### Finding a crystal with a target minimum direct gap among crystals of space group C2/m

Among 14 crystals of space group C2/m, we look for a minimum direct gap of 8.5 eV within 0.2 eV, calculating one candidate after another with PBE0@PBE in GPAW. Before these calculations, all structures were relaxed with a different method, PBEsol.

The known mean atomic mass of all candidates is listed in the following table.

| candidate | mean atomic mass (u) |
|---|---|
| Cd2As2O7 | 44.24 |
| BiS2 | 91.03 |
| Al4GeO8 | 23.73 |
| TaNO | 70.32 |
| Mg2P2O7 | 20.23 |
| Na2MgGeO4 | 25.86 |
| Zr3HfO8 | 48.35 |
| NaTlSb2Se4 | 98.35 |
| K2WO4 | 46.58 |
| In2Ge2O7 | 44.26 |
| Sr2CaTeO6 | 43.89 |
| NaTlSb2Te4 | 122.66 |
| Hf3SiO8 | 57.63 |
| Li2YBiS4 | 55.00 |

Earlier results for crystals of space group C2/m show that those with a higher mean atomic mass mostly have a smaller minimum direct gap. This guides the choice of candidates. Starting with Al4GeO8, we obtain 6.6 eV. The value is short of the target, so we pick Mg2P2O7, whose mean atomic mass is lower at 20.23 u. The calculation gives 8.4 eV. This is within the tolerance, so this crystal is the one sought.